### VCoSi (half-Heusler): biaxial strain in the (001) plane required for a given band gap

This search determined the biaxial strain in the (001) plane at which the band gap of VCoSi (half-Heusler) equalled 0.373 eV within 0.008 eV, using PBEsol in VASP 6.6.1. At no setting other than 0, +1, +2 and +3 % was a run possible.

A first calculation at 0 % yielded 0.536 eV. The value from the first run was too high, and that run had already used a setting at the limit of the range. This left settings on one side only. The run with +1 % gave 0.477 eV. A linear estimate from the last two runs gave about +2.8 %, and the calculation was therefore made at +3 %, the nearest setting, yielding 0.371 eV. The target of 0.373 eV was thereby met within the tolerance, and the search ended after three runs.